The task is to find, among 8 crystals of space group P6_222, a crystal whose elastic constant C33 is 446.56 GPa within 8.00 GPa. Each candidate is calculated in turn with r2SCAN, using the unnamed plane-wave code. Earlier calculations give the formation energy of each candidate:

<table>
<tr><th>candidate</th><th>formation energy (eV/atom)</th></tr>
<tr><td>MoSn2</td><td>0.22</td></tr>
<tr><td>NbSi2</td><td>−0.54</td></tr>
<tr><td>VSi2</td><td>−0.47</td></tr>
<tr><td>MoSi2</td><td>−0.44</td></tr>
<tr><td>MoPb2</td><td>0.70</td></tr>
<tr><td>WSi2</td><td>−0.24</td></tr>
<tr><td>NbGe2</td><td>−0.33</td></tr>
<tr><td>WGe2</td><td>0.22</td></tr>
</table>

Earlier results hold a useful trend for crystals of space group P6_222. Their elastic constants C33 mostly fall as their formation energies rise, so a higher formation energy points to a lower elastic constant C33, and this guides the choice. First comes NbGe2, whose elastic constant C33 is 399.07 GPa. Below the target: the next choice is VSi2, with a lower formation energy of −0.47 eV/atom, giving 477.74 GPa. From a straight line through the two latest results, the target lies at a formation energy of roughly −0.41 eV/atom. We take MoSi2, with −0.44 eV/atom, and obtain 448.29 GPa. This is the crystal sought. It was found after three runs.